Locating a crystal with a set minimum direct gap among crystals that contain tellurium

Among 12 crystals that contain tellurium, a minimum direct gap of 0.403 eV, within 0.050 eV, is sought. Each candidate is calculated in turn with PBE in the unnamed plane-wave code. The formation energy of each candidate, known from earlier calculations, is listed below.

| candidate | structure | formation energy (eV/atom) |
|---|---|---|
| Ge3PbTe2SeS | Pm | -0.22 |
| Zn4Te2SeS | Cm | -0.58 |
| KSrLaTeO6 | F-43m | -1.92 |
| Zn4Cd2Te3S3 | Cm | -0.55 |
| La2BeSb2Te | P-6m2 | -0.61 |
| ZnBeTeSe | P3m1 | -0.55 |
| MgZn2Te3 | Pmm2 | -0.59 |
| Cd2TeSe | P-4m2 | -0.53 |
| Mg2Pb2TeSe3 | P3m1 | -0.73 |
| Sc2Ge3Te3Se3 | C2/m | -0.64 |
| In2Te5 | I4/m | -0.23 |
| HgPbTe2 | R3m | -0.18 |

Within crystals that contain tellurium, earlier results show formation energy and minimum direct gap mostly moving in opposite directions, a higher formation energy with a smaller minimum direct gap. This guides the search.

The search starts with Mg2Pb2TeSe3, which gives 1.810 eV. Too high. Next is a crystal with a higher formation energy: HgPbTe2, at -0.18 eV/atom. It gives 0.438 eV. This is within the tolerance, and the search stops at this crystal after two runs.